The question: which of 9 crystals that contain zinc has an effective electron mass of 0.08 mₑ, within 0.02 mₑ? The effective electron mass is calculated with PBEsol in VASP 6.6.1, for one candidate at a time. Below is the band gap for each candidate. These values come from earlier calculations.

| candidate | band gap (eV) |
|---|---|
| Y4MgZnS8 (F-43m) | 1.038 |
| Zn3CdSe2S2 (Pm) | 1.270 |
| Zn5CdSe2S4 (P3m1) | 1.330 |
| Zn2Cd4Se5S (P3m1) | 0.598 |
| NaZnHBr2 (Pmmm) | 1.510 |
| CaZnS2 (Pmmn) | 2.135 |
| MgZn3Cd4Te8 (I-4m2) | 0.898 |
| Zn5HgS6 (Pm) | 1.279 |
| MgZnSnO3 (P3m1) | 0.729 |

In crystals that contain zinc, band gap and effective electron mass mostly move together. Those with a larger band gap tend to have a larger effective electron mass. We choose with this in mind.

First up is Y4MgZnS8, with a result of 0.31 mₑ. Too high. The next candidate should have a smaller band gap. We take MgZnSnO3 (0.729 eV), which gives 0.32 mₑ. The result for MgZnSnO3 moved away from the target, against the rule of thumb. So the band gap is not all that counts. We carry on. A smaller band gap should bring the value down. So we try Zn2Cd4Se5S, at 0.598 eV. The result is 0.07 mₑ. This is the crystal we were looking for.